### Matching a target longitudinal speed of sound across crystals that contain molybdenum

This page follows a search among 14 crystals that contain molybdenum for a longitudinal speed of sound of 7.845 km/s, within 0.100 km/s. Each candidate gets its own SevenNet-0 calculation in SevenNet 0.13.0. The known mean atomic mass of every candidate appears in the following table.

| candidate | structure | mean atomic mass (u) |
|---|---|---|
| BeMoO4 | I-4 | 28 |
| AgPtMo2 | Pmm2 | 124 |
| ZrHf3Mo2N6 | R3 | 75 |
| MoN | WC type | 55 |
| TiMoN2 | Pmm2 | 43 |
| Hf2Ti3MoN6 | Cm | 57 |
| NbMoN2 | Pmm2 | 54 |
| WMoO6 | P2_1 | 47 |
| W3MoO12 | P4/mmm | 52 |
| TaWMoN3 | R3 | 84 |
| WMoN2 | Pmm2 | 77 |
| Ni2Mo | P6_3/mmc | 71 |
| TiMoCN | R3m | 42 |
| WMoN2 | Cc | 77 |

Among crystals that contain molybdenum, a higher mean atomic mass mostly goes with a lower longitudinal speed of sound, according to earlier results. This guides which candidate we try. For WMoN2 (Cc), the first candidate, we get 6.705 km/s. The result is too low. Next comes W3MoO12, whose mean atomic mass is lower at 52 u, and it yields 7.776 km/s. That makes this crystal the one we want, and we stop here.